**Finding the thickness of a film with (11-20) faces at which ZnS (P6_3mc) has the electron affinity we want**

Take ZnS (P6_3mc). We change its thickness of a film with (11-20) faces until the electron affinity is 3.581 eV, within 0.020 eV. The calculations are PBE, done in GPAW. The catch is that runs exist for 3.8, 5.8, 7.7 and 9.6 Å and for nothing in between.

At 7.7 Å, the first run gives 3.633 eV. Too high. With only one point, the direction is unclear. A second run at 3.8 Å gives 3.243 eV. The runs at 3.8 Å and 7.7 Å enclose the target. So 5.8 Å, lying between them, comes next. It gives 3.571 eV. This meets the target 3.581 eV within the tolerance. No more runs are needed.